# Screening crystals that contain phosphorus for a target band gap

The aim is to find which of 10 crystals that contain phosphorus has a band gap of 0.74 eV, within 0.04 eV. The band gap is calculated for one candidate at a time with WC in SIESTA. Geometries come from a prior relaxation with r2SCAN.

The candidates and their known mean atomic mass are as follows.

| candidate | structure | mean atomic mass (u) |
|---|---|---|
| Zn3CuSiSn3P8 | C2 | 55.73 |
| GaSiP | R3m | 42.93 |
| AlSiP | R3m | 28.68 |
| Nb2PC | P6_3/mmc | 57.20 |
| TlSiP | R3m | 87.81 |
| AlGa2InP4 | Cm | 50.64 |
| Al2Ga3InP6 | Cm | 46.98 |
| TaNbP2 | R-3m | 83.95 |
| ZnSnAsP | Cc | 72.50 |
| InSiP | R3m | 57.96 |

The candidates are crystals that contain phosphorus. For such crystals that contain phosphorus, earlier results link a higher mean atomic mass with a smaller band gap in most cases. The choice relies on this link.

The search starts with AlGa2InP4, which gives 1.10 eV. Above target. Next is InSiP, chosen for its higher mean atomic mass (57.96 u), with the result 0.77 eV. This crystal is the one that was looked for, and the search ends here.